At what shear strain between [100] and [010] does GaAlSb2 (Pmc2_1) have a mean nearest-neighbour distance of 2.6765 Å, within 0.0005 Å? This is determined by calculation, using MACE-MPA-0 in MACE 0.3.16. The settings that can be calculated are 0, +1.8, +3.6 and +5.4 %. Values in between cannot be run.

Starting at 0 %, the value obtained is 2.6831 Å.

Because the first setting was at the edge of the range and its value was too high, the remaining settings all lie in one direction. +1.8 % follows and returns 2.6806 Å.

On a linear estimate the target lies at roughly +4.8 %, so the next run was at +5.4 %. It gives 2.6730 Å.

Drawing a straight line through the two most recent results puts the target near +3.7 %. At +3.6 %, the closest available setting, the result is 2.6766 Å.

That lies within tolerance, and no further runs are needed.